**Screening of crystals of three elements by minimum direct gap**

Which of 12 crystals of three elements has a minimum direct gap of 4.4 eV, within 0.2 eV? The minimum direct gap is calculated for one candidate at a time, with PBE+rVV10L in VASP. For each candidate, the mean nearest-neighbour distance had already been calculated. These values are collected in the table below.

| candidate | mean nearest-neighbour distance (Å) |
|---|---|
| SiCO4 (F-43m) | 1.4104 |
| K3AuO (Pm-3m) | 2.8485 |
| SrZn2N2 (P-3m1) | 2.2458 |
| ZnGeO3 (R-3) | 1.9306 |
| ZrHfO4 (P-4m2) | 2.0729 |
| Zr3GeO8 (C2/m) | 1.9982 |
| WTeSe (P-3m1) | 2.6173 |
| SrZn2As2 (P-3m1) | 2.6722 |
| MgH2O2 (P-3m1) | 1.1991 |
| SrZn2P2 (P-3m1) | 2.5794 |
| MoSeS (P-3m1) | 2.4541 |
| Sc2AlN3 (P-3m1) | 2.1690 |

A trend known from earlier results for crystals of three elements was used: a larger mean nearest-neighbour distance mostly goes with a smaller minimum direct gap.

The search begins with K3AuO, which gives 0.5 eV. A crystal with a smaller mean nearest-neighbour distance is required, as the last value is too low. ZnGeO3, whose mean nearest-neighbour distance is 1.9306 Å, yields 2.2 eV. Since the value is too low, a candidate with a smaller mean nearest-neighbour distance is chosen. MgH2O2 (1.1991 Å) gives 4.3 eV. The target 4.4 eV is thereby met, so this crystal was taken as the one looked for.